Among 17 crystals that contain tantalum, we are looking for one whose mean nearest-neighbour distance is 1.9793 Å, to within 0.0200 Å. Each candidate is calculated in turn with rVV10 in VASP 6.6.1.

Here is the mean atomic mass of each candidate, known before the search begins.

\begin{tabular}{lr}
\hline
candidate & mean atomic mass (u) \\
\hline
TaNbTeSe3 (P3m1) & 106.39 \\
TaGeSnC (R3m) & 96.08 \\
Ta2Al3Pt (R-3m) & 106.32 \\
Ti2TaSi4Ge2 (C222) & 59.36 \\
TaNbP2 (Imm2) & 83.95 \\
ZrTaNb2N4 (P3m1) & 64.25 \\
Ta2Si4C5 (R-3m) & 48.57 \\
TaO2 (Pa-3) & 70.98 \\
TaNbN2 (Imm2) & 75.47 \\
TaVP2 (Imm2) & 73.46 \\
TaFeTe2Se2 (P-6m2) & 108.32 \\
Ta2Al3Ni (R-3m) & 83.59 \\
TaNbSi (P3m1) & 100.65 \\
TaSnSe2S2 (P-3m1) & 86.95 \\
TaMoTe4 (P-6m2) & 131.22 \\
HfTa2NbN4 (Pmm2) & 86.17 \\
Hf2TaNbN4 (Pmm2) & 85.86 \\
\hline
\end{tabular}

Earlier results for crystals that contain tantalum show that those with a higher mean atomic mass mostly have a larger mean nearest-neighbour distance as well. We use this to guide the choice among the candidates.

First up is TaNbP2. Its mean nearest-neighbour distance is 2.5568 Å.

The result is above the target. We therefore move to a lower mean atomic mass and try Ta2Si4C5 (48.57 u), which gives 1.9724 Å.

This is the crystal we were looking for.